Finding a target minimum direct gap among crystals of space group P3m1

The aim is to find, among 11 crystals of space group P3m1, one with a minimum direct gap of 0.99 eV, to within 0.08 eV. Candidates are calculated one after another with PBEsol+D3, using SIESTA.

The table below gives the known mean atomic mass of each candidate.

| candidate | mean atomic mass (u) |
|---|---|
| Al2InSb3 | 89.01 |
| Al2InAs3 | 65.59 |
| MgCdSe2 | 73.66 |
| MgZnO2 | 30.42 |
| Al2InP3 | 43.62 |
| Mg2SeS | 39.91 |
| Al2Ga2Se3S | 57.80 |
| GaAlN2 | 31.18 |
| SnSeS | 76.58 |
| Al2GaAs3 | 58.08 |
| Al2CS | 24.51 |

Among crystals of space group P3m1, a higher mean atomic mass has mostly gone with a smaller minimum direct gap in earlier results. The search uses this to pick candidates. For Al2InSb3, the first candidate, the result is 0.78 eV. Since the value lies below the target, we take SnSeS, whose mean atomic mass is lower at 76.58 u. Its result is 0.88 eV. The linear estimate from the last two results is a mean atomic mass of about 62.91 u. The closest remaining candidate is Al2InAs3 (65.59 u). It gives 0.95 eV. That matches the target 0.99 eV within the tolerance, and the search ends after three runs.